## Searching among crystals that contain fluorine for a crystal with a chosen volume per atom

Among 15 crystals that contain fluorine, one with a volume per atom of 12.068 Å³ within 0.300 Å³ is sought. The calculations use SevenNet-l3i5 in SevenNet 0.13.0, one candidate at a time.

For all candidates the mean atomic mass is known in advance, as the table shows.

```
candidate           mean atomic mass (u)
YAl3F12 (Im-3m)                       25
YAlF6 (P4/mmm)                        29
RbAgGeF6 (P3m1)                       42
RbNaF2 (P4/mmm)                       37
ZnCuF4 (Cmmm)                         34
InBSF4 (F-43m)                        33
AgF (rock salt)                       63
Cs4NbPtF12 (P-3m1)                    58
Cd2HgF6 (P-3m1)                       60
CaLiAlF6 (P-31c)                      21
Mg3ZnF8 (Imm2)                        24
NaF (rock salt)                       21
Cs4PtIrF12 (P-3m1)                    64
RbKMg2F6 (P4/mmm)                     29
LiHF2 (R-3m)                          11
```

Among crystals that contain fluorine, a higher mean atomic mass has mostly gone with a larger volume per atom in earlier results, and the choice here follows this. The first candidate is RbNaF2, with a volume per atom of 19.454 Å³. Too high. Next is LiHF2, whose mean atomic mass of 11 u is lower, with a result of 8.902 Å³. Since the result is too low, YAl3F12 is chosen next for its higher mean atomic mass of 25 u, and it gives 14.267 Å³. Since the result is above the target, CaLiAlF6 is chosen next for its lower mean atomic mass of 21 u. Its result is 12.119 Å³. Being within the tolerance, this crystal concludes the search.